The question is which of 8 crystals of space group I4/mmm has a c-axis Drude plasma energy of 9.3 eV, within 0.1 eV. The c-axis Drude plasma energy is calculated for one candidate at a time with r2SCAN in the unnamed code. Earlier calculations provide the Fermi velocity for all candidates. The table gives them.

| candidate | mean Fermi velocity (×10⁵ m/s) |
|---|---|
| ZrF2 | 2.71 |
| Cu3Si | 9.47 |
| Pt2Si | 11.17 |
| Cu3Ge | 8.95 |
| V2Al | 2.99 |
| Cu3Sn | 10.34 |
| Pd3Sn | 8.50 |
| Ta2AlRu | 4.06 |

This search draws on earlier results for crystals of space group I4/mmm. In those, the c-axis Drude plasma energy was mostly higher when the Fermi velocity was higher. The next candidate is chosen accordingly.

1. The first candidate is Cu3Sn. Its c-axis Drude plasma energy comes out as 7.6 eV.
2. The target is higher. Hence Pt2Si is tried, whose Fermi velocity is higher at 11.17 ×10⁵ m/s. Its value is 9.3 eV.

With this result the search is complete after two runs. This crystal is the answer.